# How to pick, from crystals of space group P-6m2, a crystal with a chosen mean nearest-neighbour distance

Here we search 10 crystals of space group P-6m2 for one with a mean nearest-neighbour distance of 2.36 Å, with a tolerance of 0.02 Å. Each step is a PBEsol calculation in VASP for a single candidate.

The table below gives the mean atomic mass of each candidate, which we know beforehand.

| candidate | mean atomic mass (u) |
|---|---|
| Y7GaN8 | 50 |
| Y2CdSe4 | 87 |
| YFePt4 | 154 |
| ZrRu6Si3Ge3 | 77 |
| Y4BiSbS3 | 87 |
| Ba2Cu2AsP | 85 |
| CaScGeH | 40 |
| SrTaSe2 | 107 |
| Sc2AgGeN4 | 41 |
| Ni2AsP | 56 |

When we look at earlier results for crystals of space group P-6m2, a higher mean atomic mass tends to go with a larger mean nearest-neighbour distance. That gives us a sensible way to choose.

Our first calculation is for ZrRu6Si3Ge3, with a result of 2.47 Å. We are above the target, so we go to Ni2AsP, whose mean atomic mass of 56 u is lower. This gives 2.35 Å. This lies within the tolerance, so the search ends with this crystal.